### Searching selenium-doped crystals for a given maximum gap near the Fermi level

Target: a maximum gap near the Fermi level of 0.7 eV, with a tolerance of 0.1 eV, from a pool of 8 selenium-doped crystals. We calculate candidates one by one with r2SCAN+D3(BJ)-ATM in the unnamed code.

Here is the change in volume per atom of each candidate, as found in earlier calculations.

| candidate | crystal structure | defect | change in volume (%) |
|---|---|---|---|
| In2O3 | R-3c | Se-doped, cell of 40 atoms | 1.20 |
| Mg2PN3 | Cmc2_1 | Se-doped, cell of 36 atoms | 6.95 |
| SrTiO3 | I4/mcm | Se-doped, cell of 40 atoms | 5.12 |
| Bi2Te3 | R-3m | Se-doped, cell of 35 atoms | -0.80 |
| La2O3 | P-3m1 | Se-doped, cell of 45 atoms | 4.16 |
| Na3InP2O8 | C2/m | Se-doped, cell of 42 atoms | 4.53 |
| SiO2 | I-42d | Se-doped, cell of 24 atoms | 4.70 |
| WMoS4 | Cm | Se-doped, cell of 36 atoms | 0.69 |

The choice follows a trend seen for selenium-doped crystals. Earlier results show that a larger change in volume per atom mostly comes with a larger maximum gap near the Fermi level.

We start with Se-doped La2O3: 3.6 eV.

That is too high, so the next pick has a smaller change in volume per atom: Se-doped Bi2Te3, at -0.80 %. It gives 0.7 eV.

That matches the target 0.7 eV within the tolerance, so this is the crystal we wanted.